**Adjusting the biaxial strain in its plane to set the band gap of ZrPtSe3S (single layer)**

We want to find the biaxial strain in its plane at which ZrPtSe3S (single layer) has a band gap of 0.556 eV, give or take 0.010 eV. The runs use PBE in FLEUR MaX-R8.1. Structural relaxation was done beforehand with PBEsol. For this question the available settings are -1.5, -0.75, 0, +0.75 and +1.5 %. Intermediate values cannot be run.

The first run, at -1.5 %, gives 0.519 eV. Because the first run already sat at the end of the range and came out too low, every remaining setting lies on one side of it. We therefore continued with -0.75 % and obtained 0.582 eV. This search finds no suitable setting. The results for -1.5 % and -0.75 % lie on opposite sides of 0.556 eV, and neither is within the tolerance. The nearer is -0.75 %, at 0.582 eV. If the result changes linearly between them, the target corresponds to about -1.06 %.